LiInPI (R3m): setting the density with the pressure

The question here is at which pressure the density of LiInPI (R3m) reaches 4.84 g/cm³, within 0.02 g/cm³. We answer it with PBEsol calculations in VASP. The available settings are limited to 0, 0.5, 1 and 2 GPa.

Our first try is at 0 GPa, which gives 4.76 g/cm³.
Our current value is too low, and pressure raises the density. The search therefore moves to 0.5 GPa, which gives 4.85 g/cm³.
That is within the tolerance, so the search ends here.